Searching crystals that contain zirconium for a target formation energy

We seek, among 11 crystals that contain zirconium, a crystal whose formation energy equals −0.613 eV/atom to within 0.100 eV/atom, calculating the formation energy of each candidate in turn with VASP 6.6.1 using r2SCAN.

As a starting point, the mean nearest-neighbour distance of every candidate is available from earlier calculations, and these values are given in the following table.

```
candidate           mean nearest-neighbour distance (Å)
ZrHfTiN3 (P3m1)                                  2.2151
Zr2HfO6 (P-3m1)                                  2.1872
ZrNbWC3 (P3m1)                                   2.2345
ZrTi2VSi6Ge2 (C2)                                2.5361
ZrSnPb2Se6 (Cm)                                  2.5951
Mg2ZrHfO6 (Fm-3m)                                2.1924
CaZrHfPbO6 (R3m)                                 2.1033
SrZrO3 (R-3c)                                    2.1838
Sr2ZrTaO6 (P4/mmm)                               2.2007
ZrSnPb2O6 (R3m)                                  2.1230
Zr2Ga (I4/mcm)                                   2.8259
```

Since earlier results for crystals that contain zirconium show that those with a larger mean nearest-neighbour distance mostly have a higher formation energy, the mean nearest-neighbour distance of each candidate offered a guide to where its formation energy would lie. Calculated first, Sr2ZrTaO6 has a formation energy of −3.361 eV/atom. As the result falls short of the target, the search turns to a crystal with a larger mean nearest-neighbour distance, namely ZrTi2VSi6Ge2 (2.5361 Å), and obtains −0.429 eV/atom. The value lies above the target, which points to a candidate whose mean nearest-neighbour distance is smaller. For ZrNbWC3, with 2.2345 Å, the result is −0.556 eV/atom. This crystal is therefore the one that was sought, and the search ended there.